The question here is at which biaxial strain in the (010) plane the density of ZnSiO3 (Imm2) reaches 5.055 g/cm³, within 0.010 g/cm³. Calculations with PET-OMat-S in UPET are used to answer it. Only the settings -2, -1, 0, +1 and +2 % were available for the runs.

A first run is made at -2 % and gives 5.340 g/cm³. It is known that stretching a crystal usually lowers its density. With the present value too high, the next run therefore uses -1 %, which yields 5.266 g/cm³. Drawing a straight line through the last two results puts the target at about +1.9 %, so the next run is at +2 %, the nearest setting available. It gives 5.056 g/cm³. Since this result is close enough to the target of 5.055 g/cm³, the search ends.